The task is to find, among 11 crystals that contain selenium, a crystal with a density of 7.0 g/cm³, give or take 0.1 g/cm³. Calculations with PET-OMAD-S, carried out in UPET 0.3.1, are made for one candidate after another.

The following table gives the known mean atomic mass of each candidate.

| candidate | structure | mean atomic mass (u) |
|---|---|---|
| CaY2Se4 | spinel | 76.25 |
| Ag2Se | Pn-3m | 98.24 |
| Mg2Zn3Te3Se2 | R3m | 78.55 |
| Sn2Pb2TeSeS2 | P4/mmm | 115.31 |
| K8SeS3 | Pm-3m | 40.66 |
| La2YSe3 | Immm | 100.61 |
| Cd3Se2S | R3 | 87.87 |
| Ge5Te4Se | R3m | 95.25 |
| PbSe | zinc blende | 143.09 |
| Al2CdSe4 | spinel | 68.89 |
| Te2Se7 | P1 | 89.78 |

In earlier results for crystals that contain selenium, a higher mean atomic mass has mostly been accompanied by a higher density. We use this trend to decide which of the candidates to examine. We start with Ag2Se, for which the calculation gives 5.6 g/cm³. Since the value lies below the target, we turn to a crystal with a higher mean atomic mass, namely Sn2Pb2TeSeS2 with 115.31 u, and obtain 7.0 g/cm³. With that, the search is over, since this crystal matches the target within the tolerance after two runs.